**Finding the pressure that gives Ir (fcc) a target Drude plasma energy**

Using PBEsol in the unnamed plane-wave code, we seek the pressure for which the Drude plasma energy of Ir (fcc) comes to 10.847 eV, allowing a tolerance of 0.010 eV. Only the settings 0, 2.5, 5 and 7.5 GPa were available for the calculations, and any answer must be drawn from them.

At 5 GPa, the initial run gives 10.874 eV. The result lies above the target, and with only one run the direction is unknown, so a second run follows at 7.5 GPa, giving 10.937 eV.

Since the last change took the result further from the target, we try 0 GPa on the other side and obtain 10.743 eV. The target lies between the results at 0 GPa and 5 GPa, so the next run is at 2.5 GPa, between the two. It gives 10.809 eV. The target of 10.847 eV falls between the results for 2.5 GPa and 5 GPa, and since no setting lies between these two, the search stops here without success. Of the pair, 5 GPa comes closest, at 10.874 eV. A linear estimate between the two gives about 4.0 GPa.